This section follows a search for the biaxial strain in the (001) plane that brings the density of MnGa2FeF10 (C2/m) to 3.788 g/cm³, with a tolerance of 0.010 g/cm³, based on MACE-MPA-0 runs in MACE. Runs are available at -3, -1.5, 0, +1.5 and +3 % and at no other settings, which means the setting in question can only be one of these.

At +3 %, the first value obtained is 3.737 g/cm³.

It is known that stretching a crystal usually lowers its density. With the current value too low, this pointed the search toward 0 %, and the run there gave 3.836 g/cm³.

Drawing a straight line through the two most recent points puts the target at roughly +1.5 %, and the run at +1.5 %, the nearest available setting, yields 3.787 g/cm³.

That is close enough to 3.788 g/cm³ to fall within the tolerance, and no further runs were needed.